We want a crystal with a minimum direct gap of 1.52 eV, to within 0.20 eV, from a list of 8 crystals of space group I-4. The calculations, with G0W0@PBE in VASP, go one candidate at a time. These calculations start from structures that had already been relaxed, using r2SCAN rather than the method applied here. Each candidate comes with a known mean atomic mass, as listed here.

| candidate | mean atomic mass (u) |
|---|---|
| BeTeO4 | 33.4 |
| BPO4 | 17.6 |
| Ga2HgTe4 | 121.5 |
| Ga2HgS4 | 66.9 |
| Ga2HgSe4 | 93.7 |
| Si4Ge5Sn | 59.4 |
| Ga4InAs5 | 76.8 |
| MgAlGaSe4 | 62.4 |

For crystals of space group I-4, earlier results suggest a useful rule: where the mean atomic mass is higher, the minimum direct gap is mostly smaller. This helps decide which candidate to try. The first candidate is Ga2HgSe4, whose minimum direct gap comes out at 1.78 eV. To bring the value down toward the target, we take Ga2HgTe4, with a higher mean atomic mass of 121.5 u. Its result is 1.39 eV. That result lies within the tolerance, which makes this crystal the one being sought. The search ends after two runs.